Biaxial strain in the (100) plane and the mean nearest-neighbour distance of HfPtSe4 (P2/m)

This section asks one question. What biaxial strain in the (100) plane gives HfPtSe4 (P2/m) a mean nearest-neighbour distance of 2.5761 Å, within 0.0004 Å? Runs with MACE-MPA-0+D3(BJ) in MACE settle it. The calculations can be done at -1.6, -0.8, 0, +0.8 and +1.6 % only.

First, a run at −0.8 %. It gives 2.5772 Å. The value so far is too high. It is known that stretching a crystal usually moves its atoms apart. The next run therefore used −1.6 % and gave 2.5751 Å. No setting meets the target of 2.5761 Å. It falls between the results for −1.6 % and −0.8 %, which are neighbours. Both miss the tolerance. −1.6 % comes closest, at 2.5751 Å. Linear interpolation places the target near −1.22 %.